The question is which of 10 crystals that contain aluminium reaches an effective electron mass of 0.151 mₑ, to within 0.010 mₑ. Each candidate is calculated in turn using PBEsol in the unnamed code.

Earlier calculations give the following values of band gap for the candidates.

| candidate | structure | band gap (eV) |
|---|---|---|
| LiAl5O8 | Pmna | 4.9 |
| InAlN2 | R3m | 0.8 |
| Ga3AlN4 | P3m1 | 2.3 |
| CaZrAl2O6 | P4/mmm | 1.8 |
| Al2In3P5 | I-4m2 | 1.2 |
| AlGaIn2O6 | P-6m2 | 1.8 |
| Al3In2As4P | Imm2 | 0.8 |
| AlIn3P4 | P-43m | 1.2 |
| AlIn5AsP5 | P3m1 | 0.5 |
| Zn3AlInO6 | R3m | 1.3 |

Among crystals that contain aluminium, a larger band gap has mostly come with a larger effective electron mass in earlier results. The search used this to decide which candidate to try.

We start with AlIn5AsP5, which gives an effective electron mass of 0.053 mₑ.

Too low, so a crystal with a larger band gap is tried: Zn3AlInO6, at 1.3 eV, which gives 0.231 mₑ.

Because this is too high, we move to a smaller band gap and calculate InAlN2, whose band gap is 0.8 eV. This gives 0.129 mₑ.

The value lies below the target. The next candidate, Al2In3P5, has a larger band gap of 1.2 eV and gives 0.156 mₑ.

This crystal meets the target within the tolerance, which ended the search after four runs.